Target: a transverse speed of sound of 1.96 km/s for PdTe2 (CdI2 type), within 0.01 km/s. Setting: pressure. Method: PBEsol in VASP. Calculations are available only at 0, 0.5, 1 and 2 GPa.

The search begins at 1 GPa, with a result of 1.98 km/s. The result is too high. To find the direction, we run at 2 GPa and obtain 2.03 km/s.

Drawing a straight line through the last two results points to about 0.60 GPa. At the nearest setting, 0.5 GPa, the result is 1.95 km/s. It matches the target of 1.96 km/s within the tolerance. No further runs are needed.